Target: a density of 3.729 g/cm³ for LiZr2S4 (C2/m), within 0.010 g/cm³. The setting varied is biaxial strain in the (100) plane, and each run uses PET-OMat-S in UPET. The available settings are limited to -3.6, -2.4, -1.2 and 0 %.

The search starts at 0 %, which gives 3.656 g/cm³. −2.4 % is chosen next because the value is too low and stretching a crystal usually lowers its density. It gives 3.793 g/cm³. By a linear estimate the target lies at about −1.3 %. The nearest setting is −1.2 %, and it returns 3.726 g/cm³. That meets the target of 3.729 g/cm³ within the tolerance, and the search stops after three runs.

The table below gives every run, in chronological order.

| strain (%) | density (g/cm³) |
|---|---|
| 0 | 3.656 |
| −2.4 | 3.793 |
| −1.2 | 3.726 |